**Finding the pressure that gives GaCuSeS (Cc) a chosen volume per atom**

We want to find the pressure at which GaCuSeS (Cc) has a volume per atom of 18.8 Å³, within 0.1 Å³. To find it, we use calculations with PET-OMat-S, carried out in UPET. Calculations are available only at the following settings: 0, 2, 4 and 8 GPa.

A first run at 0 GPa yields 20.8 Å³.

The value so far is too high. Since pressure lowers the volume per atom, the next setting should lie on the side this indicates, so we try 4 GPa. It gives 19.7 Å³.

From a straight line through the two most recent results, the target lies at about 7.3 GPa. So the next run is at 8 GPa, the nearest available setting. It gives 18.9 Å³.

The search therefore ends after three runs, since the result is within the tolerance.